For Hf2GeSnO8 (Immm), the strain along [100] under uniaxial stress is sought at which the density equals 8.081 g/cm³ to within 0.007 g/cm³. The runs use PBEsol in GPAW. Calculations can be done at -2.4, -1.2, 0, +1.2 and +2.4 % and at no other setting.

A first calculation at 0 % yields 8.009 g/cm³.

It is known that stretching a crystal usually lowers its density. With the current value too low, the search continues at -1.2 %, which yields 8.042 g/cm³.

A straight line through the two latest results crosses the target near -2.6 %. The closest available setting is -2.4 %, and it yields 8.078 g/cm³.

This is within the tolerance, and the search ends.